Adjusting pressure to set the lattice parameter b of VMoSi3Ge (Amm2)

The aim was a lattice parameter b of 4.515 Å for VMoSi3Ge (Amm2), with a tolerance of 0.002 Å, reached by varying the pressure. All runs were done in UPET 0.3.1 at the PET-OMAD-S level. Runs were available for 0, 1.5, 3 and 4.5 GPa, and only for these.

The first run, at 4.5 GPa, gave 4.478 Å. The value so far was too low. Because pressure usually shortens the lattice parameters, the next run used 3 GPa, which gave 4.491 Å. The straight line through the last two points crossed the target at about 0.2 GPa. At 0 GPa, the nearest setting, the result was 4.516 Å. That met the target: at 0 GPa, the result was 4.516 Å, after three runs in all.